Calculations with PBE in the unnamed plane-wave code, made for one candidate at a time, are used to identify which of 8 crystals of space group Pm-3m has a Debye temperature of 405.0 K, within 20.0 K. Each candidate's volume per atom, from earlier calculations, appears in the table below.

```
candidate    volume per atom (Å³)
Sc4C3N                     12.482
Sc3HfN4                    11.485
LuSc3S4                    18.271
ZnSn3Te4                   30.784
Al8Fe4Co3Ni                11.723
Fe4N                       10.862
La4BiSb3                   35.518
MgZn3Se4                   19.760
```

Among crystals of space group Pm-3m, a larger volume per atom has mostly gone with a lower Debye temperature in earlier results. The choice of candidate follows this.

The search starts with Al8Fe4Co3Ni, whose Debye temperature is found to be 653.7 K. A larger volume per atom is needed after this high result, and MgZn3Se4, at 19.760 Å³, is calculated next, giving 301.6 K. A linear estimate puts the target at a volume per atom of about 17.400 Å³. Of the remaining crystals, LuSc3S4 is nearest, at 18.271 Å³, and it yields 409.4 K. Since its value falls within the tolerance, this crystal is the one sought.